This entry finds the strain along [010] under uniaxial stress at which the mean nearest-neighbour distance of KNaTe2H2 (Pm) reaches 2.1697 Å, within 0.0005 Å. Calculations with PBE in VASP supply each value. Only the settings 0, +1.2, +2.4 and +3.6 % are available for this search.

A first run at +1.2 % returns 2.1657 Å. So far the result is too low, and stretching a crystal usually moves its atoms apart. The next run therefore uses +3.6 % and yields 2.1699 Å. The value falls within the tolerance of the target, which ends the search.